### Screening crystals that contain strontium by formation energy

We are looking among 17 crystals that contain strontium for one with a formation energy of -1.103 eV/atom, give or take 0.100 eV/atom. Candidates are calculated one by one with PBEsol in Quantum ESPRESSO.

Here is the mean nearest-neighbour distance of each candidate, taken from earlier calculations:

```
candidate,structure,mean nearest-neighbour distance (Å)
BaSrCuP2,Cmc2_1,2.60
SrFeCO2,P4/mmm,2.05
Sr2CaSbN,P4/mmm,2.70
Sr2HfRuO6,I4/m,2.11
Sr2HfTiO6,P4mm,2.08
Sr2SbF,P4/mmm,2.76
SrTi2PbO6,Imm2,2.02
BaSrAl8,Cmmm,2.80
SrZrAl2O6,R32,1.96
BaSrZrTiO6,Pmmm,2.16
Sr2TaFeO6,P4/mmm,2.09
BaSr2Zr2Nb2O12,R3m,2.13
BaSrPI,R3m,3.17
BaSrHgAs2,P3m1,2.98
Ba3SrTe4,Pm-3m,3.44
SrCa3O4,R-3m,2.42
BaSrF4,P4/mmm,2.55
```

Earlier results for crystals that contain strontium show that a larger mean nearest-neighbour distance mostly goes with a higher formation energy. We use that to guide the choice.

Starting with BaSr2Zr2Nb2O12, we get a formation energy of -3.155 eV/atom. Below target, so on to BaSrHgAs2, where the mean nearest-neighbour distance is larger (2.98 Å). It gives -0.810 eV/atom. The straight line through the two most recent results hits the target at about 2.87 Å in mean nearest-neighbour distance. Nearest remaining is BaSrAl8, at 2.80 Å, giving -0.240 eV/atom. The result for BaSrAl8 moved away from the target, against the rule of thumb, so mean nearest-neighbour distance is clearly not the whole story. We carry on. Since the value is too high, we try SrCa3O4, which has a smaller mean nearest-neighbour distance of 2.42 Å. Result: -2.988 eV/atom. Linear estimate from the last two results: a mean nearest-neighbour distance of about 2.68 Å. Among the candidates left, Sr2CaSbN is closest (2.70 Å) and gives -1.056 eV/atom. The search is done, since this crystal is the match. Total: five runs.